Using CP2K 2026.2 and LDA, the volume per atom of 9 crystals of space group P4/mmm is calculated one candidate at a time until a value of 28.47 Å³ within 0.30 Å³ is found.

For every candidate, the mean atomic mass is available in advance, as listed here.

\begin{tabular}{lr}
\hline
candidate & mean atomic mass (u) \\
\hline
NaYBi6 & 171 \\
CdSnTeSe & 109 \\
Mg6GaSn & 42 \\
YScP2 & 49 \\
K2CdCl2F2 & 43 \\
MnAl & 41 \\
Rb2CdCl2F2 & 56 \\
Na2CdCl2F2 & 38 \\
Cs2CdCl2F2 & 70 \\
\hline
\end{tabular}

Among crystals of space group P4/mmm, a higher mean atomic mass has mostly gone with a larger volume per atom in earlier results. The choice of candidate is guided by this.

The first candidate is YScP2, with a calculated volume per atom of 19.62 Å³. As the last value lies below the target, CdSnTeSe, with a higher mean atomic mass of 109 u, follows. It yields 26.08 Å³. With the result too low, NaYBi6 is calculated next, as its mean atomic mass of 171 u is higher. The value obtained is 28.50 Å³. The target of 28.47 Å³ is met, so this is the crystal that was looked for.